Which of the 12 crystals of space group P3m1 has a minimum direct gap of 1.1 eV? A result within 0.1 eV is accepted, and the minimum direct gap is obtained for each candidate separately from revPBE calculations in VASP. Before the values were computed, the structures were relaxed with PBE. The mean atomic mass of each candidate is already known and is listed below.

```
candidate  mean atomic mass (u)
YAl4BN6                      24
Si5Ge3                       45
Cd2TeSe                     108
AlIn2As2P                    73
Sc2Al3BN6                    22
Sc2CS                        33
SiSn3O8                      43
SiGe3O8                      31
Y2Al3BN6                     29
Ga2CS                        46
Al3Ga2BN6                    26
Al3In2BN6                    34
```

Earlier results for crystals of space group P3m1 show that those with a higher mean atomic mass mostly have a smaller minimum direct gap. This is used to guide the choice of the next candidate.

The search is begun with AlIn2As2P, for which 0.4 eV is obtained. This is too low, so a crystal with a lower mean atomic mass is taken next: Ga2CS, whose mean atomic mass is 46 u. It gives 1.1 eV. This result is within the tolerance of the target, so the search among the crystals is complete.